# Shear strain between [110] and [001] needed for a chosen product of resistivity and mean free path in Pt (fcc)

At which shear strain between [110] and [001] does the product of resistivity and mean free path of Pt (fcc) reach 3.60 ×10⁻¹⁶ Ω m², within 0.01 ×10⁻¹⁶ Ω m²? We answer this with r2SCAN calculations in the unnamed code. The search is limited to 0, +1.2, +2.4 and +3.6 %. Runs at other settings are not possible.

The first run, at +2.4 %, gives 3.74 ×10⁻¹⁶ Ω m². The result is above the target. A single run cannot tell the direction, so the next one is at +3.6 %. It gives 3.77 ×10⁻¹⁶ Ω m².

The value moved the wrong way, so we try +1.2 % on the other side. The result is 3.68 ×10⁻¹⁶ Ω m². A straight line through the last two runs reaches the target near -0.9 %. The closest available setting is 0 %, which gives 3.59 ×10⁻¹⁶ Ω m². This is within the tolerance, so the search ends.

Below is the full list of runs, in the order they were made.

\begin{tabular}{lr}
\hline
strain (\%) & resistivity × mean free path (×10⁻¹⁶ Ω m²) \\
\hline
2.4 & 3.74 \\
3.6 & 3.77 \\
1.2 & 3.68 \\
0 & 3.59 \\
\hline
\end{tabular}